The aim here is to find which of 10 crystals that contain arsenic has an effective hole mass of 2.979 mₑ within 0.009 mₑ, calculating the effective hole mass with LDA in CP2K for one candidate at a time.

The table below lists the band gap of each candidate, as known from earlier calculations.

```
candidate	band gap (eV)
Al2GaAsP2 (P3m1)	1.3
Al8As3P5 (Pm)	1.6
Al3AsP2 (P3m1)	1.3
AlGaSbAs (I2_12_12_1)	0.7
MgAs2O6 (C2/m)	2.3
CdSiAs2 (I-42d)	0.7
Al3AsP2 (I-4m2)	1.4
BAs (zinc blende)	1.2
Al5As2P3 (I-4m2)	1.4
AlGa4As3P2 (Cm)	1.2
```

Earlier results for crystals that contain arsenic show that those with a larger band gap mostly have a larger effective hole mass, and this guided the choice of candidates. Starting with AlGaSbAs, the calculation yields 0.131 mₑ. To raise the value, the search moves to a larger band gap and takes MgAs2O6 (2.3 eV), which gives 2.982 mₑ. This crystal meets the target within the tolerance and ends the search.